The question: at which biaxial strain in the (0001) plane does the density of Na3Sb (P6_3/mmc) reach 2.770 g/cm³, within 0.007 g/cm³? Calculations with WC in SIESTA answer it. Runs are available only at -1.5, -0.75, 0, +0.75 and +1.5 %.

First run: at 0 %, the result is 2.699 g/cm³. At this point the value is too low. A known fact helps here: stretching a crystal usually lowers its density. It points the search toward -0.75 %. The value for -0.75 % is 2.736 g/cm³.

A linear estimate from the last two runs points to about -1.44 %. The closest setting we can use is -1.5 %. The result there is 2.774 g/cm³. The target was 2.770 g/cm³. This result lies within the tolerance, so we stop after three runs.